### Screening of crystals that contain zirconium by band gap

Among 15 crystals that contain zirconium, one with a band gap of 1.30 eV, within 0.20 eV, was sought. Each candidate was calculated in turn with r2SCAN+D3(BJ) in the unnamed plane-wave code. Known values of the mean atomic mass for the candidates were as follows:

\begin{tabular}{lr}
\hline
candidate & mean atomic mass (u) \\
\hline
Sr3ZrRuO7 (I4mm) & 47.3 \\
ZrSnS4 (P-3m1) & 56.4 \\
ZrSnO4 (I4\_1/a) & 45.7 \\
Zr3HfO8 (Pmm2) & 48.3 \\
Zr3HfO8 (Pm-3m) & 48.3 \\
ZrTiS4 (P-3m1) & 44.6 \\
Zr3Hf4TiS16 (P-3m1) & 64.5 \\
ZrHfV2Se8 (C2/m) & 83.6 \\
Zr2HfSe2S4 (Cm) & 71.9 \\
NaYZr2O6 (Amm2) & 39.0 \\
ZrHf4Se8S2 (P3m1) & 100.1 \\
ZrHf2WSe3S5 (Pm) & 85.8 \\
Zr3HfSe8 (P-4m2) & 90.3 \\
Zr3Se2S4 (C2/m) & 62.2 \\
ZrTe2 (Pa-3) & 115.5 \\
\hline
\end{tabular}

For crystals that contain zirconium, a higher mean atomic mass had mostly gone with a smaller band gap in earlier results, and this was used to decide which candidate to try.

ZrHfV2Se8 came first and gave a band gap of 0.00 eV.

The result was too low. Next came Zr3Hf4TiS16, with a lower mean atomic mass of 64.5 u, which gave 0.86 eV.

A straight line through the last two results put the target at a mean atomic mass of about 54.7 u. Of the candidates left, ZrSnS4 came nearest, at 56.4 u, and gave 1.24 eV.

The crystal sought had been found, after three runs.